### Picking a crystal from the films with (010) faces by its minimum direct gap

Target: a minimum direct gap of 0.5 eV, within 0.1 eV, among 10 films with (010) faces. Calculations are r2SCAN+rVV10 in the unnamed code, one candidate per run. I collected the mean nearest-neighbour distance of the candidates from earlier calculations:

| candidate | crystal structure | film | mean nearest-neighbour distance (Å) |
|---|---|---|---|
| Na2GaCoO4(010) | C2/m | 7.3 Å | 1.99 |
| Si2N2O(010) | Cmc2_1 | 11.0 Å | 1.65 |
| CoP2(010) | P2_1/c | 5.5 Å | 2.16 |
| TaVO5(010) | P2_1/m | 9.3 Å | 1.78 |
| Pb3SeS2(010) | Immm | 9.0 Å | 2.91 |
| ScAlN2(010) | Pna2_1 | 3.4 Å | 1.84 |
| RuTeSe(010) | Pmn2_1 | 18.5 Å | 2.49 |
| ZnSnAsP(010) | Cc | 12.2 Å | 2.41 |
| ZrTi3O8(010) | Cmmm | 10.0 Å | 1.91 |
| SiGeN2O(010) | Cm | 7.5 Å | 1.68 |

Among films with (010) faces, a larger mean nearest-neighbour distance has mostly gone with a smaller minimum direct gap in earlier results, so I let that guide the choice.

For TaVO5(010), the first candidate, the result is 1.5 eV. Above target. Next candidate: CoP2(010), mean nearest-neighbour distance 2.16 Å, which is larger. It gives 0.7 eV. Linear estimate: mean nearest-neighbour distance about 2.26 Å. Nearest remaining: ZnSnAsP(010), 2.41 Å. Result: 1.0 eV. With ZnSnAsP(010) the result got further from the target, so the mean nearest-neighbour distance alone does not decide it. To bring the value down I chose RuTeSe(010), whose mean nearest-neighbour distance of 2.49 Å is larger. Its result is 0.5 eV. Good enough: this crystal meets the target, and it took four runs.